Calculations at the PBE level with Quantum ESPRESSO were used to find the pressure for which the lattice parameter c of AgIrW2 (Pmm2) equals 4.895 Å to within 0.004 Å. No runs are possible at settings other than 0, 3, 6 and 12 GPa.

The first calculation, performed at 6 GPa, yielded 4.927 Å. The value obtained so far was too high. Since pressure usually shortens the lattice parameters, the search moved to 12 GPa, which gave 4.892 Å. This is within the tolerance, and the search was therefore ended.